### Determination of the biaxial strain in the (010) plane that gives Si3GeSn4 (Pmm2) the required mean nearest-neighbour distance

The biaxial strain in the (010) plane is varied until the mean nearest-neighbour distance of Si3GeSn4 (Pmm2) equals 2.53 Å to within 0.01 Å. Each run is a calculation with PBEsol in GPAW 26.7.0. Calculations are available only at the following settings: -2.4, -1.2, 0, +1.2 and +2.4 %.

The search begins at 0 %, where the result is 2.56 Å.

With the value too high, the relation that stretching a crystal usually moves its atoms apart determines the side on which to continue. The run at −2.4 % returns 2.53 Å.

The result matches the target within the tolerance, and the workflow stops after two runs.